The aim is to find the strain along [100] under uniaxial stress at which Nb2AlCoS2 (Pm) has a volume per atom of 15.407 Å³, to within 0.006 Å³. Calculations were carried out with PBE in SIESTA. The available settings are limited to -1.5, -1, -0.5 and 0 %.

Starting at 0 %, the calculation returns 15.448 Å³. So far the value is too high. It is known that stretching a crystal usually gives it more volume. The search therefore continues with -1 %, and the result is 15.365 Å³.

A linear estimate from the last two results places the target near -0.49 %, so the next run is made at -0.5 %, yielding 15.406 Å³. This value meets the target within the tolerance, and the search is therefore complete.